For SrNbO3 (cubic perovskite), what share of Nb replaced by Zr gives a density of 5.60 g/cm³ within 0.02 g/cm³? Calculations with r2SCAN, done in the unnamed code, will tell us. The available settings are 0, 33.3, 66.7 and 100 %. Any answer therefore has to be one of these values.

To start, we try 66.7 %, which gives 5.44 g/cm³.

That is lower than we want. One run alone does not show which way the setting should change, so a second run follows at 33.3 %, giving 5.60 g/cm³.

The value is within the tolerance, which completes the search after two runs.